Search for a given mean nearest-neighbour distance among crystals that contain niobium

Which of 13 crystals that contain niobium has a mean nearest-neighbour distance of 1.8643 Å, within a tolerance of 0.0300 Å? To answer this, the mean nearest-neighbour distance is computed for each candidate in turn with MACE-MPA-0 in MACE 0.3.16. The table below gives the mean atomic mass, known in advance, for every candidate.

```json
[
  {"candidate": "TaNb3SiC3 (P3m1)", "mean atomic mass (u)": 65},
  {"candidate": "K6TaNbO16 (C2)", "mean atomic mass (u)": 32},
  {"candidate": "Ta3NbV2AsP5 (Cm)", "mean atomic mass (u)": 81},
  {"candidate": "TiNbCo6 (P4/mmm)", "mean atomic mass (u)": 62},
  {"candidate": "NbB2 (P6/mmm)", "mean atomic mass (u)": 38},
  {"candidate": "NbAlFe2 (Heusler)", "mean atomic mass (u)": 58},
  {"candidate": "NbCo (CsCl type)", "mean atomic mass (u)": 76},
  {"candidate": "Hf2TaNbC4 (P4/mmm)", "mean atomic mass (u)": 85},
  {"candidate": "Ti2NbMoN4 (P4/mmm)", "mean atomic mass (u)": 43},
  {"candidate": "TaNb2VO10 (P1)", "mean atomic mass (u)": 41},
  {"candidate": "TiNb3C2N2 (P-6m2)", "mean atomic mass (u)": 47},
  {"candidate": "HfNb4N5 (I4/mmm)", "mean atomic mass (u)": 62},
  {"candidate": "Ba2ZrNbO6 (Fm-3m)", "mean atomic mass (u)": 55}
]
```

In crystals that contain niobium, a higher mean atomic mass has usually been associated with a larger mean nearest-neighbour distance. This observation, limited to crystals that contain niobium, guides the order in which candidates are examined.

The first calculation concerns Ba2ZrNbO6 and yields a mean nearest-neighbour distance of 2.2549 Å. The value lies above the target. The next candidate is therefore K6TaNbO16, with a lower mean atomic mass of 32 u, and its calculation yields 1.8532 Å. With this value the search is complete, as this crystal meets the requirement.